Effective electron mass across crystals of space group I-42m: search for a target value

Among 9 crystals of space group I-42m, I searched for one whose effective electron mass is 0.242 mₑ to within 0.020 mₑ. Each candidate was calculated separately with PBEsol in the unnamed code.

The table below gives the band gap of each candidate, taken from earlier calculations.

```
candidate   band gap (eV)
Mg2InCuS4           1.116
Mg2AlAgSe4          1.733
Al2CuAgS4           1.272
LaYGa2O6            3.642
NaMg2AlTe4          2.153
KMg2InS4            2.290
KLaTi2O6            1.977
LaYAl2O6            3.618
LiMg2GaS4           3.143
```

For crystals of space group I-42m, earlier results show that a larger band gap mostly goes with a larger effective electron mass, and I choose the next candidate on that basis.

1. I began with Mg2AlAgSe4, whose effective electron mass I calculated as 0.158 mₑ.
2. The result is below the target. Next came NaMg2AlTe4, with a larger band gap of 2.153 eV, which gave 0.179 mₑ.
3. From a straight line through the last two results, the target lies at a band gap of about 3.413 eV. The run for LaYAl2O6, the nearest remaining candidate at 3.618 eV, gave 0.636 mₑ.
4. A straight line through the last two results puts the target at a band gap of about 2.355 eV. Of the remaining candidates, KMg2InS4 comes nearest (2.290 eV), and it gave 0.251 mₑ.

This is the crystal the search was meant to find, and no further candidates need checking.